Using PBE in VASP 6.6.1, we look for the biaxial strain in the (001) plane at which the volume per atom of Al4NiRhIr2 (P4mm) comes to 13.52 Å³, with a tolerance of 0.01 Å³. Only the settings 0, +0.75, +1.5 and +2.25 % are open to us for calculations.

The search starts at 0 %, where the result is 13.29 Å³. The current value is too low, and stretching a crystal usually gives it more volume. The next setting is therefore +1.5 %. It returns 13.41 Å³. A linear estimate from the last two points puts the target at about +2.87 %. The closest setting available is +2.25 %, and it yields 13.52 Å³. This lies within the tolerance of the target, so the search ends after three runs.